### Screening of crystals of space group I4/mmm for a target elastic constant C13

Among 11 crystals of space group I4/mmm, the aim was to find one with an elastic constant C13 of 127 GPa within 5 GPa. The elastic constant C13 was calculated for one candidate at a time with PBE in Quantum ESPRESSO 7.5.

For each candidate, the volume per atom was already available from earlier calculations and is listed here.

```
candidate  volume per atom (Å³)
Au                        17.92
AuPdSn                    19.52
Sc2AlN3                   10.64
SrSi2                     28.48
Sc2InN3                   12.01
Pb3SeS2                   28.06
Sc2GaN3                   11.01
NiCuSn                    15.15
TiH2                       7.19
Li4AgCl5                  18.68
Ca                        42.07
```

Among crystals of space group I4/mmm, earlier results showed that the elastic constant C13 was mostly lower where the volume per atom was larger, and candidates were chosen accordingly.

For Sc2InN3, the first crystal calculated, the result was 117 GPa.

The result was too low, so a crystal with a smaller volume per atom was chosen next: Sc2AlN3, with a volume per atom of 10.64 Å³. It gave 127 GPa.

This value agreed with the target of 127 GPa within the tolerance, and the crystal was taken as the one sought.